Target: band gap of InP (zinc blende) equal to 1.05 eV, tolerance 0.01 eV. Variable: biaxial strain in the (001) plane. Method: G0W0@PBEsol. Program: VASP 6.6.1. Structures used in these calculations had been relaxed with PBEsol. Runs are available only at the following settings: -2, -1, 0, +1 and +2 %.

The first run is made at 0 % and gives 1.18 eV. The value is too high, and the direction of change is not yet known. A second run at +2 % gives 0.93 eV. The last two results, joined by a straight line, put the target near +1.0 %. The run is made at +1 %, the closest available setting, and gives 1.05 eV. This is within the tolerance, and the search ends.